**The maximum zone-centre phonon frequency without LO shift across crystals of space group Pm and the choice of a candidate**

The task is to identify, among 13 crystals of space group Pm, a crystal whose maximum zone-centre phonon frequency without LO shift equals 327.74 cm⁻¹ within 20.00 cm⁻¹. Calculations are performed with PBEsol in the unnamed code for one candidate at a time.

Values of the bulk modulus from earlier calculations are available for all candidates and are listed below.

| candidate | bulk modulus (GPa) |
|---|---|
| AlGaSbP | 66 |
| AlGaPN | 120 |
| YAl2GaN4 | 164 |
| ZrTi2Pb3O9 | 92 |
| HfTi2MoSi4 | 171 |
| Al3Ga2InSb6 | 51 |
| Si7SnC8 | 208 |
| Ga6Sb3As2P | 60 |
| Ga4SeS3 | 27 |
| Si7GeC8 | 218 |
| SbAs3 | 52 |
| CoNi3Si3Ge | 185 |
| Si7PbC8 | 202 |

For crystals of space group Pm, earlier results indicate that a higher bulk modulus mostly comes with a higher maximum zone-centre phonon frequency without LO shift, so the next candidate is picked accordingly.

The first candidate is SbAs3, for which the maximum zone-centre phonon frequency without LO shift comes out as 215.07 cm⁻¹. To raise the value toward the target, a crystal with a higher bulk modulus is chosen next: ZrTi2Pb3O9, at 92 GPa, which gives 809.08 cm⁻¹. From the last two results on a straight line, the target lies at about 60 GPa in bulk modulus. The run on Ga6Sb3As2P (60 GPa) gives 328.78 cm⁻¹. That agrees with the target of 327.74 cm⁻¹ closely enough, so this is the crystal in question, and the search stops.